We want to find the share of W replaced by Nb at which W3MoSe2S6 (single layer) has a lattice parameter b of 11.2921 Å, within 0.0040 Å. The runs are done with GFN1-xTB in tblite 0.8.0. Keep in mind that calculations are available only at 0, 33.3, 66.7 and 100 %, so the answer has to be one of these settings.

The calculation at 33.3 % comes out at 11.2320 Å.

The value is below the target. With only one point we cannot yet tell the direction, so we try 100 %, which gives 11.2949 Å.

The result lies within the tolerance, and we are done.